Using the unnamed code with PBE, candidates from 17 crystals that contain potassium are calculated one by one until one has a maximum atomic spin moment of 2.61 μB within 0.20 μB.

Each candidate's volume per atom, known from earlier calculations, is shown in the table.

\begin{tabular}{lr}
\hline
candidate & volume per atom (Å³) \\
\hline
K4CrPtF12 (R-3m) & 16.9 \\
KGdRu2S6 (P4/mmm) & 20.4 \\
K2IrMoO6 (P4/mmm) & 12.3 \\
KLaV2O6 (P4/mmm) & 11.6 \\
RbK3Ni2O4 (Amm2) & 21.5 \\
K3MoCl6 (Fm-3m) & 31.6 \\
KEuAl2Au2 (Cm) & 24.3 \\
K3MoBr6 (Fm-3m) & 37.2 \\
KTi2TaO6 (P4mm) & 14.3 \\
KBa3Ru2O9 (P6\_3/mmc) & 17.0 \\
RbKFe4As4 (Cmmm) & 20.4 \\
Rb3KNiHgO4 (Amm2) & 23.9 \\
KCrO2 (C2/m) & 12.2 \\
K3MoI6 (Fm-3m) & 46.4 \\
KCrP2S7 (C2) & 25.2 \\
K4PtMoF12 (R-3m) & 17.6 \\
KHf2TiO6 (C2/m) & 15.5 \\
\hline
\end{tabular}

Guiding the choice is a trend from earlier results for crystals that contain potassium: those with a larger volume per atom mostly have a larger maximum atomic spin moment.

With RbK3Ni2O4 as the starting point, the result is 1.18 μB. That is too low, so a crystal with a larger volume per atom is next: KCrP2S7, whose volume per atom is 25.2 Å³. It gives 2.61 μB. This crystal is the one sought, matching 2.61 μB. The search ends after two runs.